### Pressure as a means to set the elastic constant C13 of NaYS2 (R-3m)

Using UPET with PET-OMAD-S, we search for the pressure that brings the elastic constant C13 of NaYS2 (R-3m) to 28.59 GPa within 0.60 GPa. Calculations are available only at 0, 0.5, 1 and 2 GPa.

A first calculation at 0 GPa yields 23.86 GPa.

The opening run at an extreme setting came out too low, which leaves settings on one side only. At 0.5 GPa, the value is 28.32 GPa. The result lies within tolerance, so the search stops after two runs.